## Solving for strain along [111] under uniaxial stress: the volume per atom of TiN (rock salt)

We look for the strain along [111] under uniaxial stress that brings the volume per atom of TiN (rock salt) to 9.66 Å³ within 0.01 Å³, using MEAM in LAMMPS. The set of possible settings consists of 0, +0.8, +1.6 and +2.4 % and nothing in between.

The search begins at 0 %, which gives 9.54 Å³. We know that stretching a crystal usually gives it more volume. With the current value too low, this points to +1.6 %, which yields 9.62 Å³. The last two runs, joined by a straight line, reach the target near +2.40 %. The run at +2.4 %, the nearest setting, returns 9.66 Å³. The result meets the target 9.66 Å³ within the tolerance, and we stop here after three runs.

The table lists every run described above, in the order in which we make them.

\begin{tabular}{lr}
\hline
strain (\%) & volume per atom (Å³) \\
\hline
0 & 9.54 \\
1.6 & 9.62 \\
2.4 & 9.66 \\
\hline
\end{tabular}